## Screening crystals that contain sulfur for a target effective electron mass

Which of 14 crystals that contain sulfur has an effective electron mass of 0.577 mₑ, to within 0.010 mₑ? To answer this, candidates are calculated one after another with LDA, using GPAW with local orbitals. Before the present calculations, rev-vdW-DF2 had been used to relax the crystal structures. Earlier calculations provide the minimum direct gap for every candidate, as set out in the following table.

```
candidate,minimum direct gap (eV)
ZrSn2SeS5 (P3m1),1.0
GeBi2Sb2S7 (P-3m1),0.4
Sc2Ge2S5 (P-3m1),0.9
Ge2Sn2TeS3 (Pm),0.5
W3MoS8 (P-6m2),1.5
GeS (Pnma),1.1
ScGe2BiS5 (P3m1),0.9
PtSn4S10 (P-3m1),1.3
Ge2Sn2TeSeS2 (Pm),0.5
Ge8Te2Se5S (Pm),0.6
SnPbSeS (P3m1),0.6
Pb4Te2SeS (Pm),0.4
W2TeS3 (Pmn2_1),0.7
Ge8Se7S (Pm),0.9
```

Among crystals that contain sulfur, earlier results indicate that a larger minimum direct gap mostly goes with a larger effective electron mass. The selection of candidates is guided accordingly.

The search started from Ge8Se7S, for which the calculated effective electron mass is 0.232 mₑ. As the value is too low, the search moved to a larger minimum direct gap, taking W3MoS8 (1.5 eV). The outcome was 0.577 mₑ. This crystal is therefore the one sought, and the search is concluded after two runs.